**Setting the band gap of WMoTe2S2 (single layer): a search over biaxial strain in its plane**

At which biaxial strain in its plane does the band gap of WMoTe2S2 (single layer) reach 0.992 eV, within 0.020 eV? This is answered with SCAN calculations in GPAW. The crystal structures were relaxed beforehand with r2SCAN. The available settings are limited to 0, +1, +2 and +3 %.

Starting at 0 %, the calculation gives 1.345 eV.

Run one sat at the edge of the available settings and came out too high. With one side left to search, +1 % is next. Result: 1.233 eV.

A straight line through the last two runs reaches the target at about +3.2 %. The nearest available setting, +3 %, gives 0.999 eV.

This meets the target of 0.992 eV within tolerance, so no further runs are needed.